Calculations with PBE+D3 in SIESTA, done one candidate at a time, are used to find which of 9 crystals of space group R3m that contain phosphorus has a formation energy of −0.612 eV/atom within 0.010 eV/atom.

Each candidate's mean nearest-neighbour distance, taken from earlier calculations, is shown in the following table.

```
candidate   mean nearest-neighbour distance (Å)
In5As3P2                                 2.6113
Al7GaP8                                  2.3809
Al2PN                                    2.0395
SnPbP2                                   2.5968
Ga5As3P2                                 2.4229
Al5As3P2                                 2.4174
GaIn4As2P3                               2.5568
In2AsP                                   2.6033
Al2AsP                                   2.4077
```

For crystals of space group R3m that contain phosphorus, earlier results show that the formation energy is mostly higher where the mean nearest-neighbour distance is larger. This rule guides which candidate comes next. A first calculation, for Al2AsP, yields −0.565 eV/atom. Too high a value calls for a smaller mean nearest-neighbour distance. The candidate Al7GaP8, with 2.3809 Å, is calculated next and gives −0.615 eV/atom. The search ends here, since this crystal meets the target of −0.612 eV/atom.